I look for a mean nearest-neighbour distance of 2.44 Å, within 0.02 Å, among 10 crystals of space group I-42d. The calculations are done with LDA in GPAW, one crystal at a time. The following table gives the mean atomic mass of the candidates, which is known beforehand.

```
candidate,mean atomic mass (u)
GaAlP2,39.66
GaInN2,53.14
LiGaTe2,82.97
CuAsN2,41.62
TlCuSe2,106.47
ZnGeAs2,71.96
InAlN2,42.45
CuBiN2,75.13
CuSbN2,53.33
CuPN2,30.63
```

I rely on a pattern seen earlier for crystals of space group I-42d: those with a higher mean atomic mass mostly show a larger mean nearest-neighbour distance.

The first candidate is CuBiN2. It gives 2.04 Å. The result is too low. The next candidate should have a higher mean atomic mass, so I take TlCuSe2, with 106.47 u, and obtain 2.44 Å. This is close enough to the target of 2.44 Å, so I stop here with this crystal after two runs.